We want to find the thickness of a film with (11-20) faces at which NiRu (R-3m) has a mean nearest-neighbour distance of 2.506 Å, within 0.002 Å. To find it, we use calculations with PBE, carried out in Quantum ESPRESSO. Calculations are available only at the following settings: 5.2, 6.6, 7.9 and 9.2 Å.

Our starting point is 7.9 Å, which gives 2.492 Å. Too low, then. One result alone does not show the direction, so the next run is at 6.6 Å. The result is 2.487 Å. That moved away from the target. We therefore turn to the other side and run at 9.2 Å, which gives 2.507 Å. The search therefore ends after three runs, since the result is within the tolerance.